The question is which biaxial strain in its plane brings the maximum zone-centre phonon frequency without LO shift of Ga2TeSe (single layer) to 295.39 cm⁻¹, within 0.80 cm⁻¹. Calculations with PBEsol in GPAW answer it. The available settings are 0, +1, +2 and +3 %. No others can be run.

Starting at +1 % yields 293.01 cm⁻¹. Too low. A probe at +2 % is needed to find the direction. It yields 288.92 cm⁻¹. Fitting a straight line to the last two points puts the target at about +0.4 %. The run at 0 %, the nearest option, gives 296.94 cm⁻¹. Settings 0 % and +1 % are neighbours. Their results enclose 295.39 cm⁻¹. Neither is within the tolerance. The nearest result belongs to 0 %: 296.94 cm⁻¹. A linear estimate gives about +0.4 %.